This search looks for the pressure that brings the volume per atom of SnPbO2 (Cmc2_1) to 16.7 Å³, to within 0.1 Å³, using r2SCAN+rVV10 in the unnamed plane-wave code. Runs are available at 0, 1.5, 3 and 4.5 GPa and at no other settings.

Starting at 0 GPa, the calculation returns 17.9 Å³. It is known that pressure lowers the volume per atom. Since the value found so far is too high, the search shifts accordingly to 1.5 GPa, where the result is 17.2 Å³. On a linear estimate, the target lies at about 2.6 GPa. The nearest setting that can be used is 3 GPa, and it gives 16.7 Å³. This result is close enough to the target of 16.7 Å³, and the search stops.